To find the pressure that gives TiCu (WC type) a Fermi velocity of 3.057 ×10⁵ m/s within 0.008 ×10⁵ m/s, I ran a series of r2SCAN calculations with VASP 6.6.1. Only a fixed set of settings could be run, namely 0, 1.5, 3 and 4.5 GPa.

The starting point was 0 GPa, where the value came out as 2.899 ×10⁵ m/s. At the extreme setting used first, the result came out too low. This left settings on one side only, and the following run, at 3 GPa, gave 3.006 ×10⁵ m/s. A straight line through the last two runs reaches the target at about 4.4 GPa. The nearest available setting is 4.5 GPa, and it gave 3.055 ×10⁵ m/s. With this value inside the tolerance, I ended the search, having made three runs.

For reference, every run mentioned in this article appears in the table below, in the sequence in which it was made.

| pressure (GPa) | mean Fermi velocity (×10⁵ m/s) |
|---|---|
| 0 | 2.899 |
| 3 | 3.006 |
| 4.5 | 3.055 |